To find a crystal with a mean nearest-neighbour distance of 2.91 Å (within 0.04 Å) among 16 crystals of space group Cm, I ran MACE-MPA-0 calculations in MACE, one candidate after another.

The table below lists each candidate together with its mean atomic mass, known beforehand.

```
candidate    mean atomic mass (u)
Ga2In4As5P                  83.69
MgZn4CdO6                   41.19
GaIn4Sb4As                 109.10
Ga2B3As2N3                  36.37
Zr4Si5Ge3                   60.27
Lu2SiGeO7                   51.15
BeCd3O4                     51.28
Si3Ge4Sn3                   73.09
YAl3P2N2                    32.48
Fe4Ni3PdB8                  37.02
ScZnAu6                    161.52
FePdB                       57.69
ScAlGa3InN6                 40.00
ZnAl                        46.18
Ge2Sb2Te3S2                 92.86
Al4InBN6                    26.47
```

Past results for crystals of space group Cm show the mean atomic mass and mean nearest-neighbour distance rising together for the most part, with a higher mean atomic mass generally meaning a larger mean nearest-neighbour distance. That shaped the order of the search.

For Zr4Si5Ge3, the first candidate, the mean nearest-neighbour distance came out as 2.61 Å. That is too low, so the next candidate had a higher mean atomic mass: Ga2In4As5P, at 83.69 u. It gave 2.53 Å. The result for Ga2In4As5P moved away from the target, against the rule of thumb, so the mean atomic mass is clearly not all that counts. With the result too low, I turned to GaIn4Sb4As, which has a higher mean atomic mass (109.10 u), and obtained 2.73 Å. The value falls short, which calls for a higher mean atomic mass. ScZnAu6, with 161.52 u, gave 2.90 Å. So this is the crystal in question, and the search ended after four runs.